Here's a search for the strain along the line at right angles to a shortest lattice vector under uniaxial stress at which NbS2 (single layer) has a mean nearest-neighbour distance of 2.4621 Å (tolerance 0.0002 Å). All runs are PBEsol, done in Quantum ESPRESSO 7.5. Keep in mind that runs are only possible at -3, -1.5, 0, +1.5 and +3 %, so the answer has to be one of those settings.

First run: 0 %, giving 2.4611 Å. The value so far is too low. Since stretching a crystal usually moves its atoms apart, the next setting to try is +3 %, which gave 2.4620 Å. This one is inside the tolerance, which ends the search.